Target: mean nearest-neighbour distance of ZnCdSeS (P3m1) equal to 2.458 Å, tolerance 0.002 Å. Variable: strain along [0001] under uniaxial stress. Method: PET-OMAD-S. Program: UPET. Runs are available only at the following settings: 0, +1.2, +2.4 and +3.6 %.

At +2.4 %, the calculated value is 2.453 Å.

Because stretching a crystal usually moves its atoms apart, and the value obtained so far is too low, the search moves to +3.6 %. This run gives 2.461 Å.

The search ends without a setting that satisfies the tolerance. Adjacent settings +2.4 % and +3.6 % bracket the target of 2.458 Å, but both miss it by more than the tolerance. +3.6 % comes closest, with 2.461 Å. By linear interpolation, the target would be reached at about +3.2 %.